A scan over the strain along [0001] under uniaxial stress to reach a wanted mean nearest-neighbour distance for CdSnAsP (R3m)

We want to find the strain along [0001] under uniaxial stress that brings the mean nearest-neighbour distance of CdSnAsP (R3m) to 2.584 Å, give or take 0.001 Å, using PBE+D3 in CP2K. Runs can be done at -2.4, -1.6, -0.8 and 0 %, but not at any setting in between or beyond.

A first calculation at 0 % yields 2.589 Å. The current result is too high. Given that stretching a crystal usually moves its atoms apart, the setting −0.8 % is the sensible next step, and it yields 2.584 Å. That meets the target of 2.584 Å. The search is complete after two runs.